At which share of Sb replaced by Nb does the lattice parameter a of Sb2O5 (Cmcm) come to 3.789 Å, within 0.009 Å? The question was answered with PBEsol calculations carried out in Quantum ESPRESSO 7.5. Runs are available at 0, 25, 50, 75 and 100 % and at no other settings, which means the setting in question can only be one of these.

Starting at 50 %, the calculation gives 3.857 Å.

Being too high, this value calls for a second run to settle the direction, made at 100 % and giving 3.794 Å. That is close enough to 3.789 Å to fall within the tolerance, and no further runs were needed.